The aim is to find, among 10 crystals of space group Immm that contain silicon, one with a formation energy of -0.669 eV/atom within 0.100 eV/atom. Candidates are calculated one after the other with r2SCAN in the unnamed code. The volume per atom of each candidate, known from earlier calculations, is listed below.

| candidate | volume per atom (Å³) |
|---|---|
| Si3SnO8 | 8.85 |
| Nb2CoSi2 | 14.02 |
| SiGe2SnO8 | 9.63 |
| CoNi2Si6 | 12.70 |
| SiSnPb2O8 | 11.89 |
| ZrHf2Si4SnO16 | 10.11 |
| Sc2AlSi2 | 17.49 |
| CoNi4Si10 | 12.79 |
| HfSi2 | 15.88 |
| Hf2SiSnO8 | 11.19 |

Among crystals of space group Immm that contain silicon, a larger volume per atom has mostly gone with a higher formation energy in earlier results, and the search uses this as a guide. We start with ZrHf2Si4SnO16, which gives -2.888 eV/atom. The result falls short of the target. The next candidate therefore has a larger volume per atom: HfSi2 (15.88 Å³), which gives -0.288 eV/atom. From a straight line through the two latest results, the target corresponds to a volume per atom of roughly 15.03 Å³. Among the remaining crystals, Nb2CoSi2 (14.02 Å³) is closest. Its result is -0.694 eV/atom. This crystal satisfies the tolerance and is the one looked for, and the search concludes after three runs.